The aim here is to find the biaxial strain in the (0001) plane at which YGa2InO6 (P-3m1) has a band gap of 1.95 eV, within 0.01 eV. The band gap was calculated with LDA in GPAW. Before these calculations, the structures were relaxed with a different method, PBEsol. The setting can take only the values -3, -1.5, 0, +1.5 and +3 %, and no other values were available for the calculations.

A first run at 0 % gives 1.86 eV. The result is too low, but with only one point the direction of change is unknown. A second run at +1.5 % gives 1.79 eV.

Fitting a straight line to the last two points gives an estimate of about -1.9 %. The next run is at the nearest available setting, -1.5 %, and gives 1.94 eV. This is within the tolerance, so the search is complete.

The following table gives the complete list of runs, kept in the order in which they were done.

\begin{tabular}{lr}
\hline
strain (\%) & band gap (eV) \\
\hline
0 & 1.86 \\
1.5 & 1.79 \\
-1.5 & 1.94 \\
\hline
\end{tabular}